This report tracks a search among 8 crystals of four elements for a minimum direct gap of 1.80 eV within 0.05 eV, using LDA in SIESTA 5.4.2, one candidate per run. For each candidate, the formation energy from earlier calculations is listed below.

| candidate | formation energy (eV/atom) |
|---|---|
| BiSb3Te5S (R3m) | -0.1763 |
| BaSrTi2O6 (P4mm) | -3.7095 |
| MgCdSn2O6 (R3) | -2.0891 |
| Sr2LiAuO4 (P4/mmm) | -2.3765 |
| Sc3Zn2InO8 (R-3m) | -2.9771 |
| AlBSbP (P3m1) | -0.0897 |
| YZn3As2P (P-6m2) | -0.1963 |
| Zr2BrN2Cl (R3m) | -2.2931 |

In earlier results for crystals of four elements, the minimum direct gap is mostly smaller where the formation energy is higher. This is used to pick candidates.

The first candidate is AlBSbP, with a minimum direct gap of 1.31 eV. The value falls short, so we choose a lower formation energy. YZn3As2P, with -0.1963 eV/atom, gives 0.86 eV. With YZn3As2P, the value moved away from the target despite the guide, so formation energy does not account for everything. Further candidates follow. Since the value is too low, we pick MgCdSn2O6, whose formation energy is lower at -2.0891 eV/atom. The result is 1.77 eV. With the target, 1.80 eV, met, this is the crystal sought. The search ends after three runs.